Search over biaxial strain in the (001) plane for TaNb3P4 (C2): the volume per atom should come to 16.139 Å³ within 0.070 Å³. Calculations: r2SCAN+D3(BJ)-ATM, the unnamed code. Runs are limited to -3, -1.5, 0, +1.5 and +3 %.

Initial setting 0 % gives 15.758 Å³.

So far the result is too low. Because stretching a crystal usually gives it more volume, the search moves to +1.5 %. The result there is 16.134 Å³.

This is within the tolerance, so the search ends.